A worked example: share of Zr replaced by Hf and the lattice parameter a of ZrAlN2 (P-3m1)

Here we search for one setting. What share of Zr replaced by Hf brings the lattice parameter a of ZrAlN2 (P-3m1) to 3.002 Å? We accept any result within 0.001 Å. The runs use VASP 6.6.1 with PBE. The available settings are 0, 25, 50, 75 and 100 %. No values in between can be computed here.

The first run is at 25 %. It gives 3.013 Å. The value is above the target. With a single point we cannot yet see the direction. We try 50 %. The result is 3.007 Å.

Draw a straight line through the last two runs. It reaches the target at about 71 %. The nearest available setting is 75 %. It gives 3.002 Å. This is within the tolerance, and the search ends. In total we made three runs.